This section finds the pressure at which ZnTe (wurtzite) has an elastic constant C33 of 112.2 GPa, within 2.0 GPa. The runs use PBEsol in VASP. The available runs are limited to 0, 1.5, 3 and 4.5 GPa.

The first run, at 0 GPa, gives 99.9 GPa.

The opening run used the extreme setting at one end. Its result was too low. So the search moves inward to 1.5 GPa. This gives 108.2 GPa.

The result moved the right way, not far enough. The search goes on to 3 GPa, which gives 115.7 GPa.

The search ends without a match. 1.5 GPa and 3 GPa are adjacent settings, and their results bracket 112.2 GPa. Neither is close enough. 3 GPa comes closest, at 115.7 GPa. Between the two, a straight line crosses 112.2 GPa at about 2.3 GPa.